**Finding a given volume per atom among crystals of space group P4/mbm**

The volume per atom of 10 crystals of space group P4/mbm is calculated one by one with PBE (VASP) until one reaches 25.74 Å³ within 0.30 Å³. Listed below: candidates and mean atomic mass (known beforehand).

| candidate | mean atomic mass (u) |
|---|---|
| Sc2AlNi2 | 46.9 |
| Sc2VIr5B2 | 112.4 |
| Tm2MgFe2 | 94.8 |
| SmIn2Ni9 | 75.7 |
| Tl2HCl | 111.3 |
| CeB2C2 | 37.2 |
| Lu2AgGe2 | 120.6 |
| Lu2MnAg5B2 | 96.6 |
| HoCo9Hg2 | 91.4 |
| Tm2Ni2Sn | 114.8 |

Guide for the search: in earlier results for crystals of space group P4/mbm, volume per atom mostly rises with mean atomic mass, a higher mean atomic mass going with a larger volume per atom.

First candidate: Sc2AlNi2. Volume per atom: 16.17 Å³. This is too low, so the next candidate has a higher mean atomic mass: Tl2HCl, with 111.3 u. It gives 25.78 Å³. Accepted as the crystal looked for. Total: two runs.